I wanted one of 12 crystals of space group I-4m2 with a minimum optical phonon frequency of 28 cm⁻¹, within 6 cm⁻¹. The candidates were calculated one by one with PET-OMat-S in UPET. Earlier calculations give the following bulk modulus for the candidates:

```
candidate   bulk modulus (GPa)
TiFePdSi2                162.8
In5As2N3                  79.5
Cd2HgTe2Se                36.9
In2BP3                    79.0
TiNiRuSi2                175.0
MgCd4Te5                  34.4
Zn5TeS4                   61.8
CdCu2O3                  102.2
CaCoNiSi2                104.4
TaCoNiSi2                199.4
Si5C                     108.6
Si2GeC3                  191.9
```

Looking at earlier results for crystals of space group I-4m2, those with a higher bulk modulus tend to have a higher minimum optical phonon frequency. I used that to pick candidates. Si5C comes first, at 137 cm⁻¹. That's above the target. Next is MgCd4Te5, whose bulk modulus is lower at 34.4 GPa, and it gives 29 cm⁻¹. This one meets the target of 28 cm⁻¹, so the search ends here after two runs.